Target: a formation energy of -2.00 eV/atom within 0.08 eV/atom, among 14 crystals that contain zinc. Each candidate is calculated in turn with SevenNet-0 in SevenNet. The candidates with their known mean atomic mass:

\begin{tabular}{lrr}
\hline
candidate & structure & mean atomic mass (u) \\
\hline
ScZnGaO4 & Imma & 34.9 \\
Zn2Ge2Pb & I4/mmm & 96.6 \\
Zn4Te3Se & P-43m & 90.4 \\
Zn3HgO4 & P3m1 & 57.6 \\
Mg3ZnO4 & P2/m & 25.3 \\
Zn5Te4Se & R3m & 91.6 \\
Mg2Zn3Se2S3 & R3m & 49.9 \\
Zn3CdO4 & P-43m & 46.6 \\
Mg2Zn3CdO6 & Cm & 37.8 \\
MgZnO2 & Cmmm & 30.4 \\
MgZn3O4 & R3m & 35.6 \\
ZnGa2O4 & spinel & 38.4 \\
Cu2ZnSnSe4 & I-42m & 78.4 \\
ZnCdO2 & I4\_1/amd & 52.4 \\
\hline
\end{tabular}

Among crystals that contain zinc, those with a higher mean atomic mass have mostly had a higher formation energy in earlier results, which guides the search. For MgZn3O4, the first candidate, formation energy is -1.76 eV/atom. Above the target, so a lower mean atomic mass is tried next. MgZnO2, at 30.4 u, gives -2.04 eV/atom. This crystal is the one looked for, and the search ends here.